A target maximum zone-centre phonon frequency without LO shift among crystals that contain germanium

Calculations with PBEsol in the unnamed code are made one candidate at a time, to find which of 10 crystals that contain germanium has a maximum zone-centre phonon frequency without LO shift of 335.81 cm⁻¹, within 20.00 cm⁻¹.

Each candidate's bulk modulus has been calculated before, and the values are listed below.

| candidate | bulk modulus (GPa) |
|---|---|
| CdAu2GeTe4 (I-42m) | 52.4 |
| MgNi2Ge (Heusler) | 143.8 |
| ZrGeO4 (Pmn2_1) | 216.5 |
| MnZnGe (P4/nmm) | 120.8 |
| Sc2FeGe2Sn4 (I4/mmm) | 82.2 |
| BaCuGe3 (I4mm) | 69.8 |
| Pt4SiGe (P4/mmm) | 212.9 |
| WGeC2 (P-4m2) | 186.5 |
| MgGeN2 (R-3m) | 197.6 |
| Ge7Pb (P3m1) | 58.1 |

Guided by earlier results for crystals that contain germanium, the search relies on the finding that those with a higher bulk modulus mostly show a higher maximum zone-centre phonon frequency without LO shift.

Starting with BaCuGe3, the calculation gives 206.21 cm⁻¹. Since the value is below the target, MnZnGe follows, its bulk modulus of 120.8 GPa being higher. It returns 284.64 cm⁻¹. The last two points suggest, along a straight line, a bulk modulus near 154.1 GPa. Among those left, MgNi2Ge is closest at 143.8 GPa, and its result is 330.98 cm⁻¹. This is the crystal the search was looking for, found after three runs.